This page records a search for the strain along [001] under uniaxial stress that gives Ni7PdSi4Ge4 (Pm) a volume per atom of 12.98 Å³, within 0.01 Å³. All runs were made with r2SCAN in the unnamed code. Runs can be performed at the following settings only: -0.8, 0, +0.8 and +1.6 %.

First, +1.6 % is tried. This gives 13.05 Å³. It is known that stretching a crystal usually gives it more volume. With the current value too high, the search was therefore moved to 0 %, which gave 12.98 Å³. The search ends at 0 %, where 12.98 Å³ is obtained, after two runs.